### Search over biaxial strain in its plane for a wanted maximum zone-centre phonon frequency without LO shift of WPCl (single layer)

The question was at which biaxial strain in its plane the maximum zone-centre phonon frequency without LO shift of WPCl (single layer) reaches 379.43 cm⁻¹, within 0.60 cm⁻¹. It was answered by calculations with PET-OMAD-S in UPET. Calculations are restricted to the settings 0, +1, +2 and +4 %, and no others can be run.

The search was started at +1 %, where 381.73 cm⁻¹ was obtained.

Too high a value was obtained, and one run does not show which way to go. A second run at +4 % gave 374.20 cm⁻¹.

A straight line through the last two results gives about +1.9 % for the target. The nearest available setting is +2 %, which gave 379.72 cm⁻¹.

This lies within the tolerance, and the search was stopped after three runs.